Which of 12 films that contain phosphorus reaches an ionisation energy of 4.621 eV, within 0.040 eV? We compute candidates one by one using PBEsol in Quantum ESPRESSO. Earlier calculations give the band gap for each candidate, listed in the table below.

| candidate | crystal structure | film | band gap (eV) |
|---|---|---|---|
| In3SbPN(11-20) | P3m1 | 8.1 Å | 0.2 |
| CdGeAsP(11-20) | R3m | 8.2 Å | 0.4 |
| Ga2InP3(100) | I-4m2 | 7.9 Å | 1.0 |
| AlGa4P5(100) | I-4m2 | 3.9 Å | 1.9 |
| YZnPO(11-20) | R-3m | 5.8 Å | 1.2 |
| Al3Ga2AsP4(11-20) | R3m | 5.8 Å | 0.4 |
| B4PN3(010) | Cm | 5.4 Å | 2.5 |
| In2PN(100) | Pmn2_1 | 5.7 Å | 0.7 |
| InP(110) | – | 10 Å, P at the surface | 1.0 |
| Al2GaIn2P5(010) | Cm | 4.0 Å | 1.9 |
| Al3In2As3P2(11-20) | R3m | 8.1 Å | 1.2 |
| Al3As2P(100) | I-4m2 | 4.0 Å | 1.9 |

The choice follows a trend from earlier results: in films that contain phosphorus, the band gap and ionisation energy mostly rise together, so a larger band gap points to a higher ionisation energy. We start with CdGeAsP(11-20) and get 5.083 eV. Too high. We pick In3SbPN(11-20) with a smaller band gap of 0.2 eV and obtain 4.627 eV. This is the crystal we want, and the search ends.